The goal is a maximum zone-centre phonon frequency without LO shift of 592.4 cm⁻¹, within 7.0 cm⁻¹. The candidates are 10 crystals that contain gallium. We calculate them one after the other with GFN1-xTB, using tblite 0.8.0. Earlier calculations provide one more number per candidate, the mean nearest-neighbour distance. See the table.

| candidate | mean nearest-neighbour distance (Å) |
|---|---|
| AlGa7Sb2As6 (R3) | 2.48 |
| Ga4SbAs5 (I-4) | 2.52 |
| Ga4BAs5 (R3m) | 2.36 |
| Al6GaSbAs6 (Cm) | 2.42 |
| AlGa3InP5 (R3m) | 2.43 |
| Ga7As5P2 (R3m) | 2.47 |
| AlGa4As5 (Cm) | 2.47 |
| Ga3As2P (Cm) | 2.46 |
| AlGa3InAs5 (R3m) | 2.46 |
| Ga5SbAs6 (P3m1) | 2.50 |

Earlier results for crystals that contain gallium show a pattern. Those with a larger mean nearest-neighbour distance mostly have a lower maximum zone-centre phonon frequency without LO shift. This guides our choice.

First we calculate Al6GaSbAs6. Its maximum zone-centre phonon frequency without LO shift is 372.3 cm⁻¹. The result is too low, so we go to a smaller mean nearest-neighbour distance. The next candidate is Ga4BAs5 (mean nearest-neighbour distance 2.36 Å). We get 587.5 cm⁻¹. This matches the target of 592.4 cm⁻¹. The search ends here.